Target density of states near the Fermi level in crystals of space group P6/mmm

Which of 11 crystals of space group P6/mmm has a density of states near the Fermi level of 0.410 states/eV per atom, within 0.030 states/eV per atom? The density of states near the Fermi level is calculated with SCAN in VASP 6.6.1, one candidate at a time.

For each candidate, the mean nearest-neighbour distance is known from earlier calculations:

```
candidate	mean nearest-neighbour distance (Å)
SrGa2Ag3	2.8112
TaAl2	2.6362
HfB2	2.0337
Ta	2.6849
Ti	2.6999
SrGa2Au3	2.7460
TiB2	1.9540
ScB2	2.0478
LiCu5	2.4613
TaC2	2.0499
TaGa2	2.6232
```

The search draws on a trend seen earlier for crystals of space group P6/mmm: a larger mean nearest-neighbour distance mostly comes with a higher density of states near the Fermi level.

1. The search begins with HfB2, which gives 0.095 states/eV per atom.
2. Since the value is below the target, the next candidate has a larger mean nearest-neighbour distance: LiCu5 at 2.4613 Å, giving 0.278 states/eV per atom.
3. Linear estimate from the last two results: a mean nearest-neighbour distance of about 2.7697 Å. Nearest remaining candidate: SrGa2Au3 (2.7460 Å). Result: 0.385 states/eV per atom.

This crystal meets the target of 0.410 states/eV per atom, and the search stops here.